Runs with PBE0@PBE in GPAW determine at which biaxial strain in the (0001) plane the minimum direct gap of K2TaNbO6 (R3m) equals 4.83 eV, within 0.01 eV. The crystal structures come from a prior relaxation with PBE. Only the settings 0, +0.75, +1.5 and +2.25 % are available for runs.

The search begins at 0 %, with a result of 4.76 eV. The first run uses a setting at the end of the available range and gives a value that is too low. Only settings on one side remain, so the next run uses +1.5 %, which gives 4.90 eV. The last two runs, joined by a straight line, point to roughly +0.75 %. At +0.75 %, the nearest available setting, the result is 4.83 eV. This lies within the tolerance of the target, so the search ends here.